Log: screening films that contain arsenic by electron affinity

Question for this entry: which of the 9 films that contain arsenic reaches an electron affinity of 3.683 eV (within 0.030 eV)? Each candidate gets its own PBE calculation in VASP. The band gap for every candidate is known from previous runs. Here they are:

```
candidate          crystal structure    film  band gap (eV)
Ga5AsP4(11-20)                   R3m   3.9 Å           1.84
In4SbAs3(11-20)                 P3m1  11.1 Å           0.59
In5AsN4(100)                    Imm2   5.5 Å           0.44
AlInAsP(11-20)                   R3m   4.1 Å           1.95
GaIn2SbAs2(100)                 Imm2   8.8 Å           0.85
Al3As2P(100)                   I-4m2  10.0 Å           0.83
LiGaAsI(11-20)                   R3m  12.4 Å           1.09
TiTl2As2S6(10-10)                P-3  17.2 Å           1.10
AlGa3Bi2As2(010)                  Cm   8.6 Å           0.72
```

I go by a trend among films that contain arsenic: a larger band gap usually comes with a smaller electron affinity.

The first candidate is GaIn2SbAs2(100), and its electron affinity comes out as 3.982 eV.

That is too high, so next is a crystal with a larger band gap: TiTl2As2S6(10-10), at 1.10 eV. It gives 4.299 eV.

The rule of thumb fails for TiTl2As2S6(10-10): the result moved away from the target. There is more to it than the band gap. To bring the value down I chose AlInAsP(11-20), whose band gap of 1.95 eV is larger. Its result is 3.616 eV.

Linear estimate: band gap about 1.87 eV. Nearest remaining: Ga5AsP4(11-20), 1.84 eV. Result: 3.673 eV.

Close enough to 3.683 eV. This is the one.